### Crystals of space group Pmm2 that contain sulfur: selection of a crystal with a given formation energy

A crystal with a formation energy of −0.453 eV/atom, within a tolerance of 0.070 eV/atom, is sought among 11 crystals of space group Pmm2 that contain sulfur. Calculations are performed one crystal at a time, with MACE-MPA-0 in MACE 0.3.16. The mean nearest-neighbour distance of each candidate is known from earlier calculations and is listed below.

```
candidate     mean nearest-neighbour distance (Å)
HgPbSeS                                    2.7382
Ba2Ti2SO5                                  2.1080
LiNbSO                                     2.1134
Zn4Te2SeS                                  2.4936
ZrWS2                                      2.5267
LaNbPb2S2O4                                2.1907
ScCuSO                                     2.1171
Ge2Sn2TeSeS2                               2.7095
CsScSO                                     2.3851
CsAlSO                                     2.2376
Zn4TeSeS2                                  2.4453
```

For crystals of space group Pmm2 that contain sulfur, earlier results indicate that the formation energy is mostly higher where the mean nearest-neighbour distance is larger. The candidates are chosen on this basis.

LaNbPb2S2O4 was calculated first and yielded −1.731 eV/atom.

As the last result is too low, Ge2Sn2TeSeS2, with a larger mean nearest-neighbour distance (2.7095 Å), was calculated next and gave −0.253 eV/atom.

To bring the value down, the search moved to a smaller mean nearest-neighbour distance: ZrWS2, with 2.5267 Å, gave −0.787 eV/atom.

The search was ended without a match. On the basis of the results so far and the rule that guided the search, the wanted crystal is expected to have a mean nearest-neighbour distance between 2.5267 Å and 2.7095 Å, but none of the untried candidates falls in that range. The closest result was obtained for Ge2Sn2TeSeS2, at −0.253 eV/atom.